### Finding the pressure that gives CuRh2Se4 (spinel) a chosen change in volume per atom

We want to know at which pressure the change in volume per atom of CuRh2Se4 (spinel) reaches -7.398 %, within 0.400 %. We answer this with PBEsol calculations in VASP 6.6.1. Runs are available at 5, 10, 15 and 20 GPa and at no other settings.

We begin at 5 GPa and obtain -4.158 %. With the first run at a limit of the range and its value too high, the remaining choices all lie on one side. The run at 10 GPa yields -7.475 %. This is within the tolerance, so the search is complete.